At which biaxial strain in the (0001) plane the volume per atom of CaMg2As2 (P-3m1) comes to 24.28 Å³, within 0.04 Å³, is settled here by calculations with PBE in GPAW. Only the settings -0.8, 0, +0.8 and +1.6 % were available for the runs.

A first run is made at -0.8 % and gives 23.47 Å³. It is known that stretching a crystal usually gives it more volume. With the present value too low, the next run therefore uses +0.8 %, which yields 24.01 Å³. According to a linear estimate from the last two runs, the target lies near +1.60 %. The closest available setting, +1.6 %, gives 24.28 Å³. Since this result is close enough to the target of 24.28 Å³, the search ends.